## Search over biaxial strain in the (001) plane for a target strain normal to the plane of SiSe2 (Ibam)

We search for the biaxial strain in the (001) plane that brings the strain normal to the plane of SiSe2 (Ibam) to 0.044 % ± 0.007 %, using rev-vdW-DF2 in VASP 6.6.1. Only -1.5, -0.75, +0.75 and +1.5 % can be used as settings for the runs.

Starting from +0.75 % gives -0.032 %. The current value is too low. It is known that a crystal that is stretched in a plane usually gets thinner across it. Accordingly, -1.5 % comes next and yields 0.080 %. A linear estimate from the last two points gives about -0.78 %. The closest setting available, -0.75 %, gives 0.041 %. This is within the tolerance, so the search ends after three runs.